Search among films with (110) faces that contain copper for a target net spin moment per atom

To identify a crystal with a net spin moment per atom of 0.58 μB (tolerance 0.03 μB) among 13 films with (110) faces that contain copper, candidates were calculated sequentially with PBEsol in the unnamed code.

Values of density of states near the Fermi level for each candidate, from earlier calculations, are listed below.

```
candidate           crystal structure                     film  DOS within 0.2 eV of the Fermi level (states/eV per atom)
NiCuO4(110)                      Imma                    6.0 Å                                                        0.5
CoCu2(110)                       C2/m                    4.7 Å                                                        1.0
MnCo2Ni2CuPt2(110)                  –   8 Å, Cu at the surface                                                        1.1
CoNiCu(110)                      I4mm                    7.0 Å                                                        1.1
NiCuPd2(110)                        –   8 Å, Cu at the surface                                                        1.4
Ti3CuAu2(110)                       –   7 Å, Cu at the surface                                                        1.1
ErYCu2(110)                   Heusler                    4.8 Å                                                        2.2
Ni5Cu2Pd3(110)                      –   9 Å, Cu at the surface                                                        1.6
Al6Co5Ni4Cu5(110)                   –  10 Å, Ni at the surface                                                        0.9
CoCuPt2(110)                     Pmmm                    8.6 Å                                                        1.0
AlCoCu(110)                      I4mm                    6.0 Å                                                        1.0
Al6Ni5Cu4Ru5(110)                   –  10 Å, Cu at the surface                                                        0.8
Mg3CuO4(110)                        –  12 Å, Cu at the surface                                                        0.4
```

Earlier results show that net spin moments per atom of films with (110) faces that contain copper mostly rise with their densities of states near the Fermi level. The choice of candidates follows this. The search starts with AlCoCu(110), which gives 0.28 μB. Below target. Next is Ni5Cu2Pd3(110), with a higher density of states near the Fermi level (1.6 states/eV per atom). Result: 0.41 μB. The result falls short of the target. The next candidate has a higher density of states near the Fermi level: ErYCu2(110) (2.2 states/eV per atom), which gives 0.60 μB. This meets the target of 0.58 μB, so the search ends with this crystal after three runs.